**Biaxial strain in the (001) plane and the mean nearest-neighbour distance of SrLi2Ga2 (I4/mmm)**

The task is to find the biaxial strain in the (001) plane that brings the mean nearest-neighbour distance of SrLi2Ga2 (I4/mmm) to 2.6981 Å. A deviation of up to 0.0010 Å is accepted. We use PBEsol in VASP. Only the settings 0, +1, +2 and +3 % are available for runs.

The search begins at 0 %, with a result of 2.6895 Å.

The current result is too low. Because stretching a crystal usually moves its atoms apart, the search turned to +2 %, which gave 2.7060 Å.

By a linear estimate from the last two runs, the target lies near +1.0 %. The closest setting is +1 %. Its result is 2.6975 Å.

This is within the tolerance, and the search ends.